Out of 11 films with (100) faces that contain platinum, one with a maximum atomic spin moment of 1.92 μB is wanted, within 0.09 μB. The maximum atomic spin moment of each candidate is calculated separately, with PBEsol in Quantum ESPRESSO 7.5.

Previous calculations provide the density of states near the Fermi level for all candidates, summarised here.

| candidate | crystal structure | film | DOS within 0.2 eV of the Fermi level (states/eV per atom) |
|---|---|---|---|
| CoNiPt(100) | P4/nmm | 6.6 Å | 1.36 |
| Fe3Ni2Pt(100) | Pmma | 3.6 Å | 1.01 |
| Ni3PdPt2(100) | – | 8 Å, Pt at the surface | 1.50 |
| AlCoPt(100) | I4mm | 6.9 Å | 0.83 |
| Ni6Pt(100) | C2/m | 15.0 Å | 1.65 |
| VPt3(100) | I4/mmm | 3.8 Å | 1.27 |
| Ni3PdPt(100) | – | 7 Å, Pt at the surface | 1.74 |
| Co2PtIr(100) | I-4m2 | 3.7 Å | 1.57 |
| Co2NiPt3(100) | C2/m | 19.6 Å | 1.19 |
| FeCoPt(100) | Imm2 | 6.6 Å | 1.04 |
| Ni5Pt(100) | C2/m | 12.2 Å | 1.69 |

Earlier results for films with (100) faces that contain platinum show that those with a higher density of states near the Fermi level mostly have a smaller maximum atomic spin moment. This guides the choice of candidates.

We start with VPt3(100), which gives 0.51 μB.

This is too low, so the next candidate has a lower density of states near the Fermi level: AlCoPt(100), whose density of states near the Fermi level is 0.83 states/eV per atom. It gives 1.90 μB.

That value is close enough to 1.92 μB, so this crystal is the one sought, found after two runs.